Which of 10 crystals of two elements has a band gap of 5.58 eV, within 0.20 eV? Candidates are calculated one at a time with LAK in VASP. The structures were relaxed beforehand with r2SCAN+D3(BJ).

Each candidate is listed with its known mean atomic mass:

```
candidate          mean atomic mass (u)
ScCl3 (R-3)                       37.83
SiP (Cmc2_1)                      29.53
PtSe2 (CdI2 type)                117.67
H2O (Cmc2_1)                       6.00
InTe (R3m)                       121.21
ZrSe2 (fluorite)                  83.06
MoS2 (R3m)                        53.36
HfS2 (CdI2 type)                  80.87
PtS2 (CdI2 type)                  86.40
ZrSe2 (P2_1/c)                    83.06
```

Earlier results for crystals of two elements indicate that those with a higher mean atomic mass mostly have a smaller band gap, and the search uses this.

1. The first candidate is ScCl3, with a band gap of 4.32 eV.
2. Since the value is too low, the next candidate is H2O, whose mean atomic mass is lower (6.00 u). Result: 5.62 eV.

The crystal therefore meets the target 5.58 eV, which completes the search.